Share of Pd replaced by Rh as a means to set the lattice parameter a of Pd (fcc)

The question is at which share of Pd replaced by Rh the lattice parameter a of Pd (fcc) reaches 3.7801 Å, within 0.0050 Å. Calculations with PET-OMAD-S in UPET 0.3.1 answer it. The calculations cover only the settings 0, 25, 50, 75 and 100 %.

A first run is made at 50 %. The result is 3.8245 Å. The value is too high. The direction is not yet known. A second run at 25 % gives 3.8502 Å.

A straight line through the last two points crosses the target at about 93 %. The run at 100 %, the nearest setting, gives 3.7777 Å. This lies close enough to the target of 3.7801 Å. The search stops after three runs.